**Search over biaxial strain in the (001) plane for a target mean nearest-neighbour distance of In3As2P (Pmm2)**

At which biaxial strain in the (001) plane does the mean nearest-neighbour distance of In3As2P (Pmm2) reach 2.5899 Å, within 0.0010 Å? This is determined by calculations with GFN1-xTB in tblite. No settings other than -2, -1, 0, +1 and +2 % can be run.

The first run is made at 0 %. Result: 2.6010 Å.

The value so far is too high. Since stretching a crystal usually moves its atoms apart, the next setting was taken on the side this indicates: -2 %, which gave 2.5903 Å.

The value is within the tolerance, and the search was stopped here, after two runs.